A screen of films that contain iridium by surface energy

The runs below search 10 films that contain iridium for one whose surface energy is 0.60 J/m², allowing 0.02 J/m² either way. Each run covers one candidate and uses SevenNet-0 in SevenNet 0.13.0.

The following table collects the mean nearest-neighbour distance of the candidates, as found in earlier calculations.

| candidate | crystal structure | film | mean nearest-neighbour distance (Å) |
|---|---|---|---|
| Li2GaIr(110) | F-43m | 6.3 Å | 2.47 |
| LaIrSi3(100) | I4mm | 8.5 Å | 2.52 |
| RhIrO4(100) | Cmmm | 9.6 Å | 1.95 |
| IrMoO5(010) | Amm2 | 9.9 Å | 1.90 |
| NiIr(110) | P4/mmm | 7.5 Å | 2.56 |
| HfIrSi2(100) | Pmn2_1 | 4.0 Å | 2.50 |
| PtIrGe2(100) | Pmn2_1 | 7.4 Å | 2.43 |
| Ba2IrO4(100) | I4/mmm | 8.0 Å | 2.21 |
| YIr(110) | CsCl type | 14.3 Å | 2.92 |
| IrRuO4(010) | Cmmm | 9.5 Å | 1.94 |

Within films that contain iridium, previous results show a link between the two properties: a larger mean nearest-neighbour distance mostly means a higher surface energy. The next candidate is chosen with this in mind.

The search begins with HfIrSi2(100), which gives 1.04 J/m². Too high, so the next choice is Ba2IrO4(100), whose mean nearest-neighbour distance is smaller (2.21 Å). The result is 0.59 J/m². This crystal meets the target of 0.60 J/m², which ends the search.